The question is at which biaxial strain in the (001) plane the volume per atom of Si5GeN8 (I-4) reaches 10.15 Å³, within 0.01 Å³. Calculations with MACE-MPA-0 in MACE 0.3.16 answer it. Calculations are available only at 0, +1, +2 and +3 %, so the answer must be chosen from these settings.

In the first run, at 0 %, the value obtained is 10.05 Å³. It is known that stretching a crystal usually gives it more volume. The present value is too low, so the search moves to +1 % and obtains 10.15 Å³. With this result inside the tolerance, the search stops.